Which of 11 films with (11-20) faces has a surface energy of 1.308 J/m², within 0.100 J/m²? We calculate the surface energy for one candidate at a time, with r2SCAN in the unnamed code.

The table below shows the mean nearest-neighbour distance for each candidate, taken from earlier calculations.

```
candidate          crystal structure    film  mean nearest-neighbour distance (Å)
WMoN2(11-20)                    P3m1   8.7 Å                                1.984
Si3Sn2Pb3(11-20)                P3m1   6.6 Å                                2.667
TiV2C2(11-20)                   R-3m   8.8 Å                                1.975
In2CO(11-20)                    P3m1   3.7 Å                                2.087
HgZnTe2(11-20)                   R3m   8.9 Å                                2.657
MgGeN2(11-20)                   P3m1  16.0 Å                                1.857
BeCdHgSe3(11-20)                P3m1   4.1 Å                                2.372
Ag(11-20)                   P6_3/mmc   7.2 Å                                2.807
Al3InSb3As(11-20)                R3m   8.7 Å                                2.576
MgCdS2(11-20)                   P3m1   8.1 Å                                2.421
TaNbC2(11-20)                   R-3m   6.3 Å                                2.111
```

Earlier results for films with (11-20) faces show that those with a larger mean nearest-neighbour distance mostly have a lower surface energy. We use this to guide the choice. Ag(11-20) goes first. It gives 1.045 J/m². This is too low. So we pick a crystal with a smaller mean nearest-neighbour distance: Si3Sn2Pb3(11-20), with 2.667 Å. It gives 0.254 J/m². The result for Si3Sn2Pb3(11-20) moves away from the target. This goes against the rule of thumb. So the mean nearest-neighbour distance is not all that counts. The search goes on. We need a higher value, so we move to a smaller mean nearest-neighbour distance. BeCdHgSe3(11-20) has 2.372 Å and gives 0.156 J/m². BeCdHgSe3(11-20) breaks the rule of thumb. Its result moves away from the target. The mean nearest-neighbour distance alone does not decide. We continue. We need a higher value, so we move to a smaller mean nearest-neighbour distance. WMoN2(11-20) has 1.984 Å and gives 1.293 J/m². This is within the tolerance of the target, and the search stops after four runs.